A series of PBEsol calculations with VASP was used to identify the biaxial strain in its plane at which the mean nearest-neighbour distance of ZrSnN2Cl2 (single layer) comes to 2.2793 Å, within 0.0020 Å. Calculations are available only at the following settings: -2, -1, 0, +1 and +2 %.

At 0 %, the calculation gives 2.3040 Å.

It is known that stretching a crystal usually moves its atoms apart. As the value so far was too high, the search moved to -2 %, where the result was 2.2789 Å. This agrees with the target of 2.2793 Å within the tolerance, and the search ends after two runs.